This part asks at which share of Pd replaced by Ru the shear modulus of Pd (fcc) comes to 129 GPa, with a tolerance of 9 GPa. To answer this, calculations were run with PET-OMAD-S in UPET 0.3.1. Calculations can only be carried out at the following settings: 0, 25, 50, 75 and 100 %.

At 75 %, the first calculation gives 168 GPa. The value is above the target. Since a single run does not show the direction, a second run at 25 % is needed, and it gives 99 GPa.

From the last two runs, a straight line would reach the target near 47 %. Since the nearest available setting is 50 %, the next run uses it and gives 128 GPa. This is within the tolerance of the target, so the search ends here.